We want to find the pressure at which FeCo (CsCl type) has a mean nearest-neighbour distance of 2.4222 Å, give or take 0.0030 Å. The runs use PBE in VASP. The settings available for a run are 0, 5, 10 and 15 GPa, and nothing in between.

At 0 GPa, the first calculation comes out at 2.4607 Å. We know that pressure usually brings the atoms closer together. With the current value too high, the workflow steps to 10 GPa and obtains 2.4236 Å. Since the value is within the tolerance, the workflow stops at this point.